## Strain along [100] under uniaxial stress needed for a given uniaxial stress in TaNb2N3 (Amm2)

At what strain along [100] under uniaxial stress does the uniaxial stress of TaNb2N3 (Amm2) come to -8.4 GPa, within a tolerance of 1.0 GPa? Calculations with PBEsol in VASP 6.6.1 are used to find out. Calculations for this entry are available only at -1.5, -0.75, +0.75 and +1.5 %.

At +1.5 %, the starting point, the calculation yields 11.2 GPa. The value so far is too high, and since more stretching needs more tensile stress, the next setting to try is +0.75 %, which gives 5.7 GPa.

By a linear estimate from the last two runs, the target should lie near -1.17 %. Using the closest available setting, -1.5 %, gives -12.0 GPa. A straight line through the last two runs reaches the target at about -1.04 %. The nearest available setting is -0.75 %, which gives -5.9 GPa. Between the neighbouring settings -1.5 % and -0.75 % the result passes the target of -8.4 GPa, but neither of them lands within the tolerance. The best available is -0.75 %, which gives -5.9 GPa, and a straight line drawn between the two results meets the target at about -1.06 %.